I want the in-plane stress of NbFePb2O6 (P4/mmm) to come to −2.544 GPa, within 0.500 GPa, and I search for the biaxial strain in the (001) plane that achieves this with r2SCAN calculations in VASP. For this exercise, runs are possible at -1.6, -0.8, +0.8 and +1.6 % only.

I start at −1.6 % and get −5.348 GPa. The current result is too low. I use the fact that more stretching needs more tensile stress to choose the side, and run +0.8 %. The result is 2.447 GPa. A straight line through the last two runs reaches the target at about −0.74 %. The nearest setting available is −0.8 %, and it gives −2.536 GPa. That is close enough to −2.544 GPa, and the search ends.